### Setting the in-plane stress of LaRu2P2 (I4/mmm) through the biaxial strain in the (110) plane

Goal: the biaxial strain in the (110) plane at which LaRu2P2 (I4/mmm) has an in-plane stress of -3.54 GPa, within 0.60 GPa. Calculations with PBE in GPAW 26.7.0. Runs are possible only at -2.4, -1.2, +1.2 and +2.4 %.

At +1.2 % the result is 2.97 GPa. Value too high. Because more stretching needs more tensile stress, the search moves to -2.4 %. Result: -7.02 GPa. A straight line through the last two results points to about -1.1 %. -1.2 % is the nearest setting and gives -3.31 GPa. The target of -3.54 GPa is met within tolerance, so the search stops here.